Among 8 crystals that contain aluminium, I searched for one with a formation energy of 0.1455 eV/atom, to within 0.0300 eV/atom, calculating candidates one by one with PBEsol in VASP. The mean nearest-neighbour distance of each candidate is known from earlier calculations:

```
candidate,mean nearest-neighbour distance (Å)
Ga3AlAs4 (Pmm2),2.452
Ta6AlGa (Pm-3),2.640
Al3Pb2 (Immm),2.891
Al5BSb6 (P3m1),2.569
AlInSe3 (R32),2.589
Al3InSb2As2 (Amm2),2.559
Al2Ga3InAsN5 (P3),1.990
AlGaIn4N6 (P3),2.004
```

I rely on a trend seen in earlier results for crystals that contain aluminium: those with a larger mean nearest-neighbour distance mostly have a higher formation energy. For Al2Ga3InAsN5, the first candidate, I get −0.6250 eV/atom. That is too low, so I take a crystal with a larger mean nearest-neighbour distance: Al3Pb2, with 2.891 Å. It gives 0.1322 eV/atom. I stopped here, since this crystal fits the target of 0.1455 eV/atom.